# Matching a required minimum direct gap within a set of crystals that contain aluminium

Among 10 crystals that contain aluminium, one is sought whose minimum direct gap equals 7.787 eV within 0.200 eV. The candidates are calculated one after the other with G0W0@PBE in VASP. The structures entering these calculations were taken from an earlier relaxation with LDA. For each candidate, the already known mean atomic mass is listed below.

| candidate | mean atomic mass (u) |
|---|---|
| YScAl2N4 (P2/m) | 30 |
| ScAlO3 (R-3) | 24 |
| ScAlInN3 (P3m1) | 38 |
| AlInO3 (R3c) | 38 |
| AlB3P4 (P-43m) | 23 |
| TaAlO4 (P-4m2) | 45 |
| AlGa2InAs4 (Cm) | 73 |
| Al3GaO6 (R3) | 25 |
| Sc2AlInO6 (R3) | 33 |
| GaAlSb2 (P3m1) | 85 |

Among crystals that contain aluminium, the minimum direct gap has in earlier results mostly fallen as the mean atomic mass rises, and the search is guided accordingly. The search begins with GaAlSb2. Its minimum direct gap is calculated to be 0.851 eV. The value is too low. Taking Al3GaO6 next, whose mean atomic mass is 25 u and thus lower, gives 7.864 eV. This crystal is therefore the one sought, and the search ends.